## The longitudinal speed of sound of crystals that contain germanium and the choice of a crystal

A longitudinal speed of sound of 2.569 km/s, within 0.080 km/s, is sought among 12 crystals that contain germanium, calculating the candidates one by one with MACE-MPA-0 in MACE 0.3.16. Earlier calculations give the mean nearest-neighbour distance of each candidate, as listed in the table below.

| candidate | structure | mean nearest-neighbour distance (Å) |
|---|---|---|
| Cd2GeSnAsP3 | Pc | 2.46 |
| In2SiGeO7 | C2/m | 1.78 |
| SrCaGe2O6 | Pmma | 2.06 |
| Cs3CuGe4 | Pmmn | 2.96 |
| HgGeO3 | R-3c | 2.03 |
| Zn3Si2GeP6 | C2 | 2.32 |
| PdPtSiGe | Pmc2_1 | 2.48 |
| YMn6Ge5Sn | P-6m2 | 2.59 |
| V4GeSnC4 | P3m1 | 2.02 |
| CuGe3TeSe3 | P4/mmm | 2.78 |
| MgZnGeO4 | I2_12_12_1 | 1.84 |
| GeSn2S3 | P-3m1 | 2.84 |

In crystals that contain germanium, as earlier results show, the longitudinal speed of sound mostly falls as the mean nearest-neighbour distance rises, being lower where the mean nearest-neighbour distance is larger, and the choice follows this.

1. For CuGe3TeSe3, the first candidate, the longitudinal speed of sound comes out as 4.128 km/s.
2. Too high. Moving to a larger mean nearest-neighbour distance, the next candidate is Cs3CuGe4 (2.96 Å), which gives 2.588 km/s.

With this value inside the tolerance, the search is complete after two runs.